Search over strain along [0001] under uniaxial stress for CuAu2Sn3 (P-3m1). Goal: volume per atom 22.432 Å³ ± 0.008 Å³. Each run uses PET-OMat-S in UPET. The available settings are limited to -0.75, 0, +0.75 and +1.5 %.

The first run, at 0 %, gives 22.378 Å³. The last result was too low. Given that stretching a crystal usually gives it more volume, +1.5 % is chosen next. It yields 22.451 Å³.

Between 0 % and +1.5 % lies the target. At +0.75 % the value is 22.410 Å³. Settings +0.75 % and +1.5 % are neighbours, and the target 22.432 Å³ falls between their results. Both lie outside the tolerance, so no setting is accepted. +1.5 % comes closest, with 22.451 Å³. By linear interpolation the target corresponds to roughly +1.15 %.

All runs described above are listed below in the order performed.

```
strain (%)  volume per atom (Å³)
0                         22.378
1.5                       22.451
0.75                      22.410
```